We searched 12 films with (100) faces for one with a surface energy of 0.716 J/m², to within 0.040 J/m². Candidates were calculated one after the other with PBE in CP2K.

From earlier calculations, the mean nearest-neighbour distance of each candidate is known. We list these values here.

| candidate | crystal structure | film | mean nearest-neighbour distance (Å) |
|---|---|---|---|
| CoNiSi2(100) | P2_1 | 8.8 Å | 2.28 |
| ZrSiO4(100) | I-4m2 | 9.3 Å | 1.83 |
| MoSiO4(100) | Cmmm | 12.7 Å | 1.83 |
| NbNO(100) | I4_1md | 5.9 Å | 1.94 |
| NiSi(100) | Pmmn | 9.0 Å | 2.31 |
| HfO2(100) | P4_2/nmc | 12.6 Å | 2.04 |
| TiSi(100) | Cmmm | 5.4 Å | 2.64 |
| AlNiCu(100) | Imm2 | 5.5 Å | 2.45 |
| CaHfTeO2(100) | I4mm | 7.6 Å | 2.24 |
| PdPtSi(100) | I-4m2 | 8.1 Å | 2.44 |
| SnO2(100) | rutile | 14.5 Å | 2.09 |
| ZrNiSi2(100) | Pmn2_1 | 5.8 Å | 2.45 |

In earlier results for films with (100) faces, the mean nearest-neighbour distance and the surface energy mostly rise together, so that a larger mean nearest-neighbour distance goes with a higher surface energy. We use this to pick candidates. For the first candidate, ZrNiSi2(100), the calculation yields a surface energy of 1.435 J/m². This is too high, so the next candidate should have a smaller mean nearest-neighbour distance. We chose HfO2(100), with a mean nearest-neighbour distance of 2.04 Å, which gives 1.474 J/m². The result for HfO2(100) moved away from the target, against the rule of thumb, so the mean nearest-neighbour distance is not all that matters here. The search continues nonetheless. Since the result is too high, we moved to a smaller mean nearest-neighbour distance and calculated ZrSiO4(100) (1.83 Å), obtaining 0.741 J/m². With this result, the crystal is identified after three runs.